Finding the shear strain between [001] and [010] that gives AlGa (Cm) a chosen mean nearest-neighbour distance

Calculations with PET-MAD-S 1.6 in UPET are used to answer one question: at which shear strain between [001] and [010] does AlGa (Cm) reach a mean nearest-neighbour distance of 2.7854 Å, within 0.0020 Å? Not every setting can be computed. The runs are limited to 0, +2.25, +4.5 and +6.75 %.

At +6.75 %, the starting point, the value comes out as 2.7591 Å. The opening run, at one extreme of the settings, fell short of the target. Because of this, only settings on one side are left. We try +2.25 % next and obtain 2.8053 Å. Following the straight line through the last two runs leads to about +4.2 %. So the next run is at +4.5 %, which yields 2.7852 Å. The run at +4.5 % gives 2.7852 Å, which is close enough to 2.7854 Å. The search ends after three runs.